The task was to determine the biaxial strain in the (001) plane that brings the mean nearest-neighbour distance of Al3Ga3In2N8 (Pm) to 1.934 Å within 0.001 Å. I used PET-OMAD-S in UPET 0.3.1 for this. Only the settings -1.5, -1, -0.5 and 0 % can be run, and no values in between.

At -1.5 %, the first calculation gave 1.928 Å.

With the result too low, I relied on the fact that stretching a crystal usually moves its atoms apart. That points towards -1 %, which gave 1.931 Å.

Drawing a straight line through the last two results, one arrives at about -0.50 %. The closest setting available is -0.5 %, and it gave 1.934 Å.

As this is within the tolerance, no further runs were needed. The search took three runs in total.